To find which of 11 films that contain oxygen had an ionisation energy of 4.5 eV (tolerance 0.1 eV), I calculated the ionisation energy candidate by candidate using VASP with PBE+D4. Before these runs, the structures had already been relaxed with PBEsol.

The table below lists the band gap of each candidate, taken from earlier calculations.

\begin{tabular}{lrrr}
\hline
candidate & crystal structure & film & band gap (eV) \\
\hline
Na2LiN3O6(010) & Imm2 & 5.1 Å & 2.40 \\
CaSO4(110) & F-43m & 12.0 Å & 4.79 \\
MgZnO2(110) & P4/mmm & 4.2 Å & 1.25 \\
Au2O3(010) & Fdd2 & 9.6 Å & 0.22 \\
KCaCO3F(11-20) & – & 8 Å, O at the surface & 3.92 \\
SiO2(0001) & P3\_221 & 5.5 Å & 3.54 \\
K3Ca3C3S2O7F3(11-20) & – & 8 Å, S at the surface & 3.39 \\
Al2O3(100) & C2/m & 11.5 Å & 4.43 \\
Bi2O3(010) & P2\_1/c & 4.0 Å & 3.10 \\
Bi2SeO2(101) & I4/mmm & 11.1 Å & 1.37 \\
Bi2TeO2(101) & I4/mmm & 7.6 Å & 0.98 \\
\hline
\end{tabular}

Among films that contain oxygen, earlier results showed band gap and ionisation energy mostly rising together: a larger band gap usually meant a higher ionisation energy. This guided the choice.

I started with KCaCO3F(11-20), which gave 5.7 eV. Since the value was too high, I went for Na2LiN3O6(010), with a smaller band gap of 2.40 eV. It came out at 5.0 eV. The result was above the target, so the next candidate needed a smaller band gap. I chose Bi2SeO2(101) (1.37 eV), which gave 4.5 eV. The answer was Bi2SeO2(101), at 4.5 eV against a target of 4.5 eV, found after three runs.